This search looks for the biaxial strain in the (001) plane at which the mean nearest-neighbour distance of Rb2Se (antifluorite) hits 3.474 Å to within 0.002 Å, using revTPSS as implemented in VASP. Only -2.25, -1.5, -0.75 and 0 % are available as settings for a run.

At -1.5 % the result is 3.485 Å. Our last value was too high, and since stretching a crystal usually moves its atoms apart, we know where to look next. The run at -2.25 % gives 3.474 Å. The result lies within the tolerance, and we stop the search at this point.